Using MACE-MPA-0 in MACE, we calculate the density of 13 crystals that contain titanium one at a time until we find one that reaches 8.776 g/cm³ within 0.200 g/cm³. The mean atomic mass of each candidate is known beforehand and is listed below.

| candidate | mean atomic mass (u) |
|---|---|
| ScTi3Al12 (P4mm) | 32.02 |
| SrCaTiNbO6 (F-43m) | 36.45 |
| Ti2AlGa (Cmmm) | 48.11 |
| TiWC2 (P-6m2) | 63.93 |
| TiO (rock salt) | 31.93 |
| HfTi2SnO8 (P2) | 43.41 |
| CsNdTi2O6 (P4/mmm) | 46.89 |
| Ba2HfTiO6 (P4mm) | 59.70 |
| TiTa2C3 (Immm) | 74.30 |
| Zr3Ti3MoN7 (Cm) | 43.66 |
| Ba2CaTi3O9 (Cmmm) | 40.16 |
| TiSiSn2O8 (P-1) | 36.78 |
| Ti3AlB (Pm-3m) | 36.28 |

Our choice is guided by earlier results for crystals that contain titanium, in which a higher mean atomic mass mostly went along with a higher density.

The first candidate is TiTa2C3, and the calculation gives a density of 11.381 g/cm³. This is too high, so a crystal with a lower mean atomic mass is chosen next: Ba2HfTiO6, with a mean atomic mass of 59.70 u. It gives 6.995 g/cm³. The straight line through the two most recent results reaches the target at a mean atomic mass of about 65.63 u. Choosing the nearest remaining crystal, TiWC2 with 63.93 u, we find 8.841 g/cm³. Since this is within the tolerance of the target, this crystal is the one we were looking for.